### HfMoP2 (P-3m1): finding the strain along [11-20] under uniaxial stress for a given volume per atom

Task: determine the strain along [11-20] under uniaxial stress for which the volume per atom of HfMoP2 (P-3m1) equals 16.54 Å³ to within 0.01 Å³, using optB88-vdW calculations in CP2K. Only 0, +1.2, +2.4 and +3.6 % may be used as settings for the runs.

A first calculation at 0 % yields 16.34 Å³. The current result is too low. Given that stretching a crystal usually gives it more volume, +2.4 % is the sensible next choice, and it yields 16.54 Å³. This is within the tolerance of the target, so the search ends here.